This memo records a search for the strain along a shortest lattice vector under uniaxial stress at which GeSnSe2S2 (single layer) has an ionisation energy of 6.32 eV, within 0.02 eV, using LDA in CP2K. The geometries used here come from an earlier relaxation with r2SCAN. The accessible settings are limited to -2.4, -1.2, 0, +1.2 and +2.4 %.

Starting at 0 %, the calculation gives 6.13 eV. This is below the target. One run does not show which direction to go, so a second run is made at +1.2 %. It gives 6.23 eV. From a straight line through the two latest results, the target falls at roughly +2.3 %. The closest available setting is +2.4 %. It yields 6.31 eV. This is within tolerance of the target, and the search ends.